Problem: at which biaxial strain in the (001) plane does the effective hole mass of Mg2SiO4 (spinel) reach 2.68 mₑ, within 0.03 mₑ? Calculations with PBE in CP2K answer this. Before these calculations, the structures were relaxed with PBEsol. Runs can be carried out at -3, -2, -1 and 0 % and at no other setting.

The first run, at 0 %, gives 2.92 mₑ. The first run, made at the end of the available range, gave too high a value. This leaves the settings on one side only. Of these, -1 % is next, and it yields 2.68 mₑ. This meets the target 2.68 mₑ within the tolerance. The search ends, having taken two runs.